Locating the biaxial strain in the (001) plane that yields a desired electron mean free path at 300 K for ZrC (rock salt)

We determine the biaxial strain in the (001) plane at which ZrC (rock salt) attains an electron mean free path at 300 K of 19.64 nm to within 0.40 nm, using PBEsol in the unnamed code. Calculations are available only at -1.5, 0, +1.5 and +3 %.

Starting from +3 %, the calculation gives 17.27 nm. The first run used a setting at one end of the available range and gave a value below the target, so only settings on one side remain. The next run, at +1.5 %, gives 19.61 nm. The result is close enough to the target of 19.64 nm, so no further runs are needed.